Calculations at the PET-OMat-S level in UPET 0.3.1 are used here to find, one by one, which of 10 crystals that contain nickel has a transverse speed of sound of 2.505 km/s, within 0.050 km/s.

Earlier calculations already provide mean nearest-neighbour distance for all candidates, summarised in this table.

| candidate | structure | mean nearest-neighbour distance (Å) |
|---|---|---|
| In2NiAg | C2/m | 2.685 |
| TiNiPt | Imm2 | 2.622 |
| Ni3PtSi2Ge2 | Pm | 2.347 |
| Fe5Ni2Pt3 | P4/mmm | 2.574 |
| LuAlNiRe | F-43m | 2.746 |
| NiPtIr2Si4 | Amm2 | 2.410 |
| FeCo3Ni4B4 | Amm2 | 2.113 |
| Ni3Pd3SiGe2 | Pm | 2.387 |
| Fe6CoNi | P4/mmm | 2.461 |
| NiPtSi2 | Pmn2_1 | 2.364 |

For crystals that contain nickel, earlier results indicate that transverse speed of sound mostly falls where mean nearest-neighbour distance is larger. The search uses this to pick candidates.

The first candidate is NiPtSi2, with a transverse speed of sound of 2.622 km/s. Since the result is too high, NiPtIr2Si4 is chosen next for its larger mean nearest-neighbour distance of 2.410 Å, and it gives 2.473 km/s. That matches 2.505 km/s closely enough, so the search stops after two runs.